Selecting from crystals that contain tungsten on the basis of formation energy

Here 13 crystals that contain tungsten are searched for a formation energy of -0.537 eV/atom, within 0.090 eV/atom, with one candidate at a time calculated by PBE in VASP.

Values of the mean nearest-neighbour distance for all candidates are available from earlier calculations and appear below.

| candidate | structure | mean nearest-neighbour distance (Å) |
|---|---|---|
| NbW2Mo | Pm | 2.77 |
| WMoSi2Ge2 | P4mm | 2.64 |
| Co2W2CS | Pmn2_1 | 2.03 |
| TiWO5 | Pmma | 1.88 |
| TiWSeS | P3m1 | 2.49 |
| WMoSi3Ge | Amm2 | 2.62 |
| ZrTi2WSi4 | Pmm2 | 2.58 |
| ZrTa4WC6 | P3m1 | 2.23 |
| TaW | P2/m | 2.75 |
| NbW2Mo2 | C2/m | 2.74 |
| KW3O9 | P6mm | 2.03 |
| NbWO5 | Pmmm | 1.93 |
| TiTaAl9W | Fmm2 | 2.70 |

Among crystals that contain tungsten, a larger mean nearest-neighbour distance has mostly gone with a higher formation energy in earlier results, and this guides the search.

The first candidate is NbW2Mo2, and its formation energy comes out as -0.058 eV/atom. That is too high, so a crystal with a smaller mean nearest-neighbour distance comes next: ZrTi2WSi4, whose mean nearest-neighbour distance is 2.58 Å. It gives -0.357 eV/atom. Linear estimation from the last two results suggests a mean nearest-neighbour distance of about 2.48 Å. Nearest among those left is TiWSeS, with 2.49 Å, which gives -0.476 eV/atom. So TiWSeS, with -0.476 eV/atom, is the crystal sought, found after three runs.